Among 8 crystals of four elements, I looked for a Young's modulus of 113.4 GPa to within 8.0 GPa, calculating one candidate at a time with PBEsol in VASP.

For each candidate, the formation energy is known from earlier calculations. Here are the values.

| candidate | formation energy (eV/atom) |
|---|---|
| Al2GaAsP2 (Imm2) | −0.469 |
| HfSiGe2O8 (Immm) | −2.410 |
| CsSnICl2 (P4/mmm) | −1.338 |
| ScGa2Cu3O6 (C2/m) | −1.723 |
| Al2In3As3P2 (Cm) | −0.303 |
| Al2BAsP2 (I-4m2) | −0.219 |
| LiAg2PS4 (I-42m) | −0.444 |
| Ba2ZrTiO6 (P4mm) | −3.309 |

In earlier results for crystals of four elements, a higher formation energy is mostly paired with a lower Young's modulus. I used that pattern to decide which candidate to try.

I began with Al2In3As3P2 and got 86.3 GPa. Since the value is too low, I chose Al2GaAsP2, with a formation energy of −0.469 eV/atom, which is lower. The result is 114.5 GPa. So this is the crystal the search was meant to find.